Calculations with r2SCAN in VASP serve to determine the biaxial strain in the (001) plane at which Si7Sn9 (Cm) reaches a volume per atom of 28.57 Å³, within 0.06 Å³. The accessible settings are limited to 0, +1.2, +2.4 and +3.6 %, and no intermediate values can be run.

Starting at 0 %, the result is 28.15 Å³.

So far the result is too low, and stretching a crystal usually gives it more volume. This points to +1.2 % as the next setting, which yields 28.53 Å³.

The search is complete, since this value is within the tolerance.